The task is to find the pressure at which the shear modulus of CsCl (CsCl type) reaches 22.9 GPa, to within 0.6 GPa. Calculations with PBEsol in VASP are used to answer it. The settings that can be calculated are 0, 1.5, 3, 4.5 and 6 GPa. Values in between cannot be run.

We began at 0 GPa, which gives 10.9 GPa. Starting from an extreme setting produced a value that is too low, so every remaining candidate lies on the opposite side. Running 1.5 GPa next yields 14.6 GPa. The last two runs, joined by a straight line, point to about 4.9 GPa. The run at 4.5 GPa, the nearest available, gives 20.6 GPa. A straight line through the last two runs suggests 5.6 GPa. The nearest setting that can be used is 6 GPa, giving 23.2 GPa. This meets the target of 22.9 GPa within tolerance. The search is complete after four runs.